Which of 10 crystals of two elements has an effective electron mass of 0.448 mₑ, within 0.010 mₑ? Candidates are calculated one at a time with r2SCAN+D4 in VASP.

The following band gaps come from earlier calculations on the candidates.

```
candidate     structure  band gap (eV)
Rb2Se      antifluorite            2.2
Bi2Te3             R-3m            0.7
BP          zinc blende            1.4
CdAs2            I4_122            0.6
KCl           rock salt            5.9
LiF           rock salt           10.7
AlSe               C2/m            1.6
AlP            wurtzite            2.3
BaO           NiAs type            2.9
KI            rock salt            4.6
```

Among crystals of two elements, earlier results show that a larger band gap mostly goes with a larger effective electron mass. This guides the choice of candidates.

First, LiF is calculated. Its effective electron mass is 0.946 mₑ.

The result lies above the target, so the search moves to a smaller band gap. KI, at 4.6 eV, gives 0.338 mₑ.

From a straight line through the last two runs, the target lies near a band gap of 5.7 eV. KCl (5.9 eV) is nearest among the rest and gives 0.448 mₑ.

With this crystal the target 0.448 mₑ is met, and the search ends after three runs.